**Search among crystals of the CsCl type for a target maximum zone-centre phonon frequency without LO shift**

The maximum zone-centre phonon frequency without LO shift of 10 crystals of the CsCl type is calculated one by one with PET-OMat-S in UPET 0.3.1 until one comes to 208 cm⁻¹ within 5 cm⁻¹.

Earlier calculations give the volume per atom of each candidate, listed below.

| candidate | volume per atom (Å³) |
|---|---|
| CdCu | 16.3 |
| BaZn | 35.1 |
| BaHg | 37.7 |
| BaCd | 39.0 |
| LaZn | 26.6 |
| GaRu | 13.9 |
| AgRe | 15.8 |
| MgCu | 15.5 |
| AgMo | 16.6 |
| ZrOs | 17.7 |

The candidates are crystals of the CsCl type. Earlier results for crystals of the CsCl type indicate that a larger volume per atom mostly comes with a lower maximum zone-centre phonon frequency without LO shift, and this guides which candidate is tried.

The search begins with ZrOs, whose maximum zone-centre phonon frequency without LO shift comes out at 171 cm⁻¹. This is too low, so a crystal with a smaller volume per atom is next: GaRu, with 13.9 Å³. It gives 208 cm⁻¹. The value lies within the tolerance, so this crystal is the answer to the search.